Target: a linear thermal expansion coefficient at 300 K of 8.9 ×10⁻⁶/K, give or take 0.5 ×10⁻⁶/K. Candidates: 12 crystals of two elements. Method: LDA in Quantum ESPRESSO, one crystal per run. The table lists the Debye temperature of every candidate, taken from earlier calculations.

| candidate | structure | elastic Debye temperature (K) |
|---|---|---|
| BaS | rock salt | 260.1 |
| InAs | zinc blende | 239.7 |
| GaAs | zinc blende | 341.2 |
| AgCl | rock salt | 151.1 |
| BaSe | rock salt | 219.5 |
| ZnO | rock salt | 515.2 |
| TiN | rock salt | 964.1 |
| NbC | rock salt | 780.5 |
| LaS | rock salt | 318.6 |
| CaTl | CsCl type | 188.2 |
| LaSe | rock salt | 258.1 |
| AlRh | CsCl type | 499.1 |

In earlier results for crystals of two elements, Debye temperature and linear thermal expansion coefficient at 300 K mostly move in opposite directions: a higher Debye temperature, a smaller linear thermal expansion coefficient at 300 K. That tells us where to look.

The first crystal calculated is BaSe. Result: 12.7 ×10⁻⁶/K.

The result is above the target, so we move to a higher Debye temperature. LaS has 318.6 K and gives 8.7 ×10⁻⁶/K.

So this is the crystal we were looking for.